At which share of Se replaced by S does the shear modulus of CdSe (wurtzite) reach 36.4 GPa, within 0.5 GPa? Calculations with Stillinger-Weber in LAMMPS 22 Jul 2025 answer this. Only the settings 0, 16.7, 50, 83.3 and 100 % are available for runs.

A first run at 83.3 % gives 39.7 GPa. This lies above the target. To learn which way to go, a second run follows at 100 %. It yields 41.7 GPa. The last two runs define a straight line. It meets the target near 56 %. The nearest setting we can use is 50 %, which gives 36.1 GPa. This meets the target of 36.4 GPa within the tolerance. The search ends after three runs.